The question here concerns SiO2 (rutile): what biaxial strain in the (100) plane brings its strain normal to the plane to 0.51 %, give or take 0.09 %? Calculations with PBEsol, carried out in VASP 6.6.1, provide the answer. The settings available for the runs are limited to -1, -0.5, +0.5 and +1 %.

The search opens with a run at +1 %, and the result is -0.88 %.
The result up to this point is too low. It is known that a crystal that is stretched in a plane usually gets thinner across it, so the setting has to be shifted accordingly, and with -0.5 % the calculation gives 0.47 %.
The result is close enough to the target value of 0.51 % to fall within the tolerance, and the search is complete after two runs.